## A target density of states near the Fermi level among crystals that contain nickel

Goal: among 12 crystals that contain nickel, one with a density of states near the Fermi level of 0.379 states/eV per atom, within 0.020 states/eV per atom. The density of states near the Fermi level is calculated per candidate with rSCAN in Quantum ESPRESSO. The crystal structures were relaxed with PBEsol before these calculations.

Each candidate's mean atomic mass is already available. The table lists it.

| candidate | mean atomic mass (u) |
|---|---|
| Mn2FeNi (P4/mmm) | 56 |
| Mn3Ni2Pt3 (P4mm) | 108 |
| Mn3Co3Ni2 (P4mm) | 57 |
| Fe6NiPt (P4/mmm) | 74 |
| CoNi2Si6 (P-3m1) | 38 |
| NiPtMo6 (P4/mmm) | 104 |
| CoNiRu (P3m1) | 73 |
| Al2NiPt (Pmn2_1) | 77 |
| NiSi2 (fluorite) | 38 |
| NiSi (P4/mmm) | 43 |
| Al4Ni4CuIr (Cm) | 60 |
| Ti3NiS6 (R-3) | 39 |

The search is guided by earlier results for crystals that contain nickel: where the mean atomic mass is higher, the density of states near the Fermi level is mostly higher too.

1. The search begins with Mn2FeNi, which gives 0.583 states/eV per atom.
2. This is too high, so the next candidate has a lower mean atomic mass: CoNi2Si6, with 38 u. It gives 0.163 states/eV per atom.
3. Drawing a straight line through the last two results gives a mean atomic mass of about 47 u for the target. Next, then, is NiSi (43 u), with 0.383 states/eV per atom.

This crystal meets the target of 0.379 states/eV per atom, and the search stops here.